Among 11 crystals that contain tellurium, you look for an effective hole mass of 0.40 mₑ, with a tolerance of 0.05 mₑ. The calculations run one by one in GPAW with PBEsol.

The following table shows, for each candidate, the minimum direct gap that earlier calculations report.

```
candidate     structure  minimum direct gap (eV)
ZnCd5Te6           P31m                    0.766
Rb2TeBr3Cl3         R3m                    2.412
NaSbTe2            R-3m                    1.039
LiAl2AgTe4          I-4                    1.778
Mg2CdHgTe4           Cm                    1.012
Zn5Te4Se           Imm2                    1.067
Li2Ga2TeSe3          C2                    1.941
Zn4Te3Se          P-43m                    1.030
Mg2Te3O8           C2/c                    3.405
Mg6TeSeS4            R3                    2.569
CaLuScTe2Se2       P2/m                    0.454
```

We pick candidates with a simple rule that holds for crystals that contain tellurium: a larger minimum direct gap usually comes with a larger effective hole mass.

You start with ZnCd5Te6, which gives 0.17 mₑ. Too low, so you choose Zn5Te4Se, whose minimum direct gap is larger at 1.067 eV. The calculation gives 0.20 mₑ. Joining the last two results by a straight line, you expect the target at a minimum direct gap of about 3.074 eV. You pick Mg2Te3O8, at 3.405 eV, and get 1.38 mₑ. The last two points suggest, on a straight line, a minimum direct gap of roughly 1.463 eV. Among the remaining crystals LiAl2AgTe4 is closest, at 1.778 eV. Its result is 0.37 mₑ. That matches the target of 0.40 mₑ, and the search ends after four runs.